### Searching crystals of space group C2/c for a crystal of given minimum direct gap

Goal: find, among 13 crystals of space group C2/c, one with a minimum direct gap of 3.9 eV (±0.1 eV). Each candidate is calculated in turn with PBE in CP2K 2026.2. The volume per atom of every candidate is already known from previous calculations:

| candidate | volume per atom (Å³) |
|---|---|
| GeO2 | 16.6 |
| GaCuSi2O6 | 14.1 |
| Al2Ge2O7 | 11.9 |
| Li2ZrO3 | 10.4 |
| ScAuO3 | 13.4 |
| YTaO4 | 12.4 |
| Cs4SnO4 | 27.8 |
| AgBiO2 | 16.6 |
| InCuSi2O6 | 14.9 |
| AlCuSi2O6 | 14.1 |
| PdP2 | 17.2 |
| ScTaO4 | 11.2 |
| CuSbS2 | 21.9 |

Among crystals of space group C2/c, those with a larger volume per atom have mostly had a smaller minimum direct gap in earlier results. That guides which candidate to try.

CuSbS2 goes first and gives a minimum direct gap of 0.9 eV. Too low. A smaller volume per atom should help, so the next candidate is Li2ZrO3, with a volume per atom of 10.4 Å³. It gives 3.9 eV. This crystal fits, so the search stops.